For HfS2 (CdI2 type), a mean nearest-neighbour distance of 2.5412 Å is wanted, within 0.0002 Å. The strain along [1-100] under uniaxial stress that gives it is found from PBE+D3(BJ) calculations in the unnamed plane-wave code. The runs are limited to -2, -1, 0, +1 and +2 %.

First, 0 % is tried. It gives 2.5407 Å. The present value is too low. The side to search is set by a known relation: stretching a crystal usually moves its atoms apart. Accordingly +2 % is used. It yields 2.5417 Å.

A straight line through the last two results points to about +1.0 %. The closest available setting, +1 %, gives 2.5412 Å. The run at +1 % gives 2.5412 Å. The target is met. The search took three runs.